## Looking for the thickness of a film with (001) faces that gives BaO2 (I4/mmm) the wanted minimum direct gap

Task: tune the thickness of a film with (001) faces until BaO2 (I4/mmm) has a minimum direct gap of 2.763 eV, within 0.020 eV. All runs are r2SCAN in GPAW 26.7.0. The available settings are limited to 3.4, 6.9, 10.3 and 13.7 Å, and the answer must be sought among these.

Run 1 at 13.7 Å gives 2.717 eV. First run was at the edge of the available settings, and the value fell short. That leaves only settings on one side to try. Running 10.3 Å next: 2.773 eV. That matches 2.763 eV within the tolerance. Search finished.